We run VASP with PBEsol on La3Sc3Tl2C2 (P-4m2) and change the biaxial strain in the (001) plane until the volume per atom lands on 21.703 Å³, within 0.100 Å³. Here the calculations cover -3, -1.5, 0, +1.5 and +3 % and no other settings.

Running first at +3 %, we get 23.651 Å³. Right now we are too high. Here the physics helps: stretching a crystal usually gives it more volume. That points us to 0 %, which gives 22.647 Å³. A straight line through the last two runs hits the target at about −2.8 %. The nearest setting we can use is −3 %, and it gives 21.701 Å³. We hit the target at −3 %, with 21.701 Å³, after three runs.

The table below lists every run from above, in the order we ran them.

| strain (%) | volume per atom (Å³) |
|---|---|
| 3 | 23.651 |
| 0 | 22.647 |
| −3 | 21.701 |